We look for the biaxial strain in the (100) plane at which the volume per atom of LiSc2Ga2 (P4/mbm) reaches 19.79 Å³ within 0.04 Å³, and answer this with PBE calculations in VASP. The available settings are -2.4, -1.2, 0, +1.2 and +2.4 %, and no others.

Our first run uses 0 % and returns 19.46 Å³. The value so far is too low. Since stretching a crystal usually gives it more volume, the next run moves to +1.2 %, which gives 19.71 Å³. Continuing in the same direction, we calculate at +2.4 % and get 19.93 Å³. The search ends without a match. Between +1.2 % and +2.4 % the results pass 19.79 Å³, but neither is close enough. The best of them is +1.2 %, which gives 19.71 Å³. Interpolating linearly between the two results gives roughly +1.6 % for the target.